# What thickness of a film with (100) faces brings SiO2 (rutile) to the wanted ionisation energy

Problem: find the thickness of a film with (100) faces for which the ionisation energy of SiO2 (rutile) is 9.090 eV, within 0.006 eV. Method: calculations with LAK, carried out in VASP. All crystal structures had first been relaxed with PBEsol, and the calculations start from these. Only the settings 6.3, 10.5, 14.7 and 18.9 Å are available for the runs, so the answer has to be one of these.

The search begins with a run at 18.9 Å, which gives 9.069 eV. Next comes 10.5 Å, which gives 9.151 eV. It is chosen because the first run, made at the extreme setting, gave a value that was too low, so only settings on the opposite side are left to try. The target lies between the results at 10.5 Å and 18.9 Å, so the next run is at 14.7 Å, between the two. It gives 9.094 eV. That result is close enough to 9.090 eV, and the search stops after three runs.